## Search among crystals that contain tin for a set volume per atom

There are 16 crystals that contain tin. We need one with a volume per atom of 23.114 Å³ within 0.700 Å³. Each candidate is run separately with PBEsol in VASP.

The mean atomic mass of each candidate is already known:

| candidate | mean atomic mass (u) |
|---|---|
| InAu6Sn (P4/mmm) | 176.9 |
| Ti4GaSn (P-3m1) | 63.3 |
| HfSn3Se8 (I-42m) | 97.2 |
| NiSnTe2 (R-3m) | 108.2 |
| Si4Ge5Sn (I-4m2) | 59.4 |
| Ge3SnTe4 (Pm-3m) | 105.9 |
| SnPbTeSe (P4/nmm) | 133.1 |
| TaSnPb2O6 (Fm-3m) | 81.0 |
| Cd2Cu3AgSn2Se8 (C2) | 87.0 |
| Ni2Cu3AgSn2 (Pmm2) | 81.7 |
| Si3GeSn2N8 (R3m) | 36.2 |
| Li2Ag4GeSn (P4/mmm) | 79.6 |
| Zr2HfSnO8 (I-42m) | 50.6 |
| Ge5Sn4Pb (R3m) | 104.5 |
| CdAg2SnTe2Se2 (Ama2) | 107.5 |
| CsKSnCl6 (F-43m) | 55.9 |

For crystals that contain tin, earlier results show a trend: those with a higher mean atomic mass mostly have a larger volume per atom. The search uses this.

First candidate: TaSnPb2O6. Its volume per atom is 13.571 Å³. Too low. Next is a crystal with a higher mean atomic mass: SnPbTeSe, at 133.1 u. It gives 29.667 Å³. The last two results, on a straight line, point to a mean atomic mass of about 111.9 u. NiSnTe2 (108.2 u) is nearest and gives 23.203 Å³. This crystal fits the target 23.114 Å³. The search ends here, after three runs.